# Search for a target elastic constant C11 among crystals of space group P-3m1

Among 13 crystals of space group P-3m1, we searched for one with an elastic constant C11 of 286.8 GPa to within 20.0 GPa. Each candidate was calculated in turn with PBEsol as implemented in VASP. The table below lists the volume per atom of each candidate, taken from earlier calculations.

| candidate | volume per atom (Å³) |
|---|---|
| WMo3N4 | 9.836 |
| Ba2MgS3 | 26.387 |
| LuScO3 | 11.527 |
| Cs2NaF3 | 21.303 |
| Sc2InN3 | 11.654 |
| BaCd2As2 | 26.936 |
| BaSr2Ti3O9 | 12.067 |
| Ca2ZnO3 | 12.159 |
| LaSc2N3 | 13.240 |
| Al2GaN3 | 8.659 |
| Sc2C | 17.590 |
| Ti2InN3 | 10.408 |
| Al3Cu | 14.756 |

In earlier results for crystals of space group P-3m1, crystals whose volume per atom is larger mostly have a lower elastic constant C11. We rely on this trend when selecting candidates. Sc2C was calculated first and gave an elastic constant C11 of 188.5 GPa. The value was too low. The next candidate, Al3Cu, has a smaller volume per atom of 14.756 Å³, and it gave 139.7 GPa. The value for Al3Cu moved away from the target, which the rule of thumb did not predict. Other factors besides the volume per atom are involved. Since the value was below the target, we chose a crystal with a smaller volume per atom. The choice was WMo3N4, at 9.836 Å³, which gave 659.0 GPa. A straight line through the last two results puts the target at a volume per atom of about 13.362 Å³. Of the remaining candidates, LaSc2N3 comes nearest, at 13.240 Å³, and it gave 291.8 GPa. It is therefore the crystal that was looked for. The search required four runs.